Setting the band gap of AgBr (rock salt) by share of Ag replaced by K

Calculations with r2SCAN in Quantum ESPRESSO determine at which share of Ag replaced by K the band gap of AgBr (rock salt) reaches 1.17 eV, to within 0.05 eV. The crystal structures were relaxed beforehand with PBEsol. The accessible settings are limited to 0, 25, 50, 75 and 100 %.

Run one, at 100 %: 5.02 eV. The opening run, at an extreme setting, gave too high a value. That leaves settings on a single side. Next is 50 %, with a result of 1.58 eV. That moved toward the target but fell short, so the search continues to 25 %, which gives 1.31 eV. Right direction, not far enough. The run at 0 % gives 1.18 eV. This matches the target within the tolerance. The search ends here, after four runs.